For SiO2 (P6_3/mmc), the biaxial strain in the (0001) plane is sought at which the mean nearest-neighbour distance comes to 1.617 Å, with a tolerance of 0.001 Å. Each run is a PET-OMat-S+D3(BJ) calculation in UPET. Calculations are available only at -2.4, -1.2, 0, +1.2 and +2.4 %.

At 0 %, the starting point, the value is 1.611 Å. It is known that stretching a crystal usually moves its atoms apart. Given a result that is too low, the search continued with +1.2 %, which gave 1.617 Å. The value falls within the tolerance, which ends the search after two runs.